Using vdW-DF-cx in SIESTA 5.4.2, we look through 10 crystals that contain hafnium one by one for an effective hole mass of 2.25 mₑ, within 0.07 mₑ. For the structures, we used geometries relaxed with PBE.

Earlier calculations provide the band gap for every candidate, shown here.

```
candidate  structure  band gap (eV)
Zr3HfSe8       P-4m2          0.414
La2HfPbO6        R-3          2.553
ZrHfPb2O6       Pmm2          2.615
ZrHf3S8        P-4m2          0.636
Zr3HfS8        P-4m2          0.780
ZrHf3O8         P2/m          3.578
CaSc2HfO6        R32          2.944
HfGe3O8         Immm          1.134
HfO2          P2_1/c          3.913
ZrHfGeO6        P3m1          1.953
```

Among crystals that contain hafnium, a larger band gap has mostly gone with a larger effective hole mass in earlier results. We use this to choose the next candidate. The search begins with La2HfPbO6, giving 0.94 mₑ. This is below the target, so we move to a crystal with a larger band gap, namely ZrHf3O8 (3.578 eV), which gives 2.00 mₑ. From a straight line through the last two results, the band gap we want is about 3.820 eV. The nearest remaining candidate is HfO2 (3.913 eV), giving 2.29 mₑ. This crystal is the one sought, which ends the search after three runs.